### HfNbO4 (I4_1/amd): the biaxial strain in the (100) plane for a given mean nearest-neighbour distance

This search looks for the biaxial strain in the (100) plane that gives HfNbO4 (I4_1/amd) a mean nearest-neighbour distance of 2.1446 Å ± 0.0010 Å. The runs are made with PET-OMAD-S in UPET. Results can be obtained at -0.75, 0, +0.75 and +1.5 % only.

The search begins at 0 %, which gives 2.1537 Å. So far the value is too high. It is known that stretching a crystal usually moves its atoms apart. This points to -0.75 % as the next setting. The result is 2.1448 Å. This is within the tolerance of the target. The search ends with two runs in total.